For ZrS2 (single layer), the biaxial strain in its plane is sought at which the film height equals 3.10 Å within 0.01 Å. All runs use PET-OMat-S+D3(BJ) in UPET 0.3.1. Of all possible settings, only -1.5, 0, +1.5 and +3 % are covered by calculations.

The search begins at 0 %, with a result of 3.13 Å.

The result exceeds the target. To find the direction, a second run follows at +1.5 % and yields 3.10 Å.

With that, the result lies within the tolerance, and the search stops after two runs.